The task is to find, among 11 crystals that contain lithium, a crystal whose volume per atom is 13.5 Å³ within 0.4 Å³. The calculations use r2SCAN+rVV10 in VASP. They are done one candidate at a time. We already know the mean atomic mass of every candidate. It is listed below:

<table>
<tr><th>candidate</th><th>mean atomic mass (u)</th></tr>
<tr><td>LiGaO2 (I4_1/amd)</td><td>27.17</td></tr>
<tr><td>Li2O (antifluorite)</td><td>9.96</td></tr>
<tr><td>LiHf2BiO6 (Fm-3m)</td><td>66.89</td></tr>
<tr><td>LiInS2 (R-3m)</td><td>46.47</td></tr>
<tr><td>Li2AlAg (Heusler)</td><td>37.18</td></tr>
<tr><td>LiPt2Sn (Heusler)</td><td>128.95</td></tr>
<tr><td>Li2InPd (F-43m)</td><td>58.78</td></tr>
<tr><td>LiPd2Ge (Heusler)</td><td>73.10</td></tr>
<tr><td>CaLi2GeO4 (I-42m)</td><td>23.82</td></tr>
<tr><td>LiNbO3 (P4mm)</td><td>29.57</td></tr>
<tr><td>Li2SeS (P6_3mc)</td><td>31.23</td></tr>
</table>

The trend holds within crystals that contain lithium. Earlier results link a higher mean atomic mass to a larger volume per atom in most cases. So the mean atomic mass guides the choice. The search begins with LiPt2Sn, which gives 15.5 Å³. Above the target, so we move to a lower mean atomic mass. LiPd2Ge (73.10 u) yields 13.6 Å³. This is the crystal we wanted. No further candidates are needed.